Among 11 crystals of four elements, one with an elastic constant C13 of 96.7 GPa (within 3.0 GPa) is sought. Candidates are calculated one after the other with PBE in VASP 6.6.1. Values of volume per atom known from earlier calculations are listed below for each candidate:

| candidate | volume per atom (Å³) |
|---|---|
| Na2TaNbO6 (P4/m) | 12.2 |
| Mg2ZrTiO6 (P4/mmm) | 12.6 |
| CsAu3AsCl (P3m1) | 33.3 |
| CsBaBr2Cl (P4/mmm) | 48.8 |
| Al3In2As3P2 (R3m) | 24.6 |
| CaTiTeO2 (P3m1) | 16.8 |
| LuAl2GaO6 (R3) | 10.2 |
| Fe2SnPbO6 (R3) | 12.4 |
| Sr2PtSO6 (I4/m) | 12.3 |
| LiYSeO (P3m1) | 19.2 |
| Hg4TeSe2S (P3m1) | 31.3 |

Since earlier results for crystals of four elements show that a lower elastic constant C13 is mostly found together with a larger volume per atom, the candidates were chosen accordingly. A first calculation for Al3In2As3P2 yields 33.0 GPa. Too low a value is obtained, so the search moves to a smaller volume per atom. LuAl2GaO6, at 10.2 Å³, gives 95.2 GPa. The result lies within tolerance, so this is the crystal being searched for.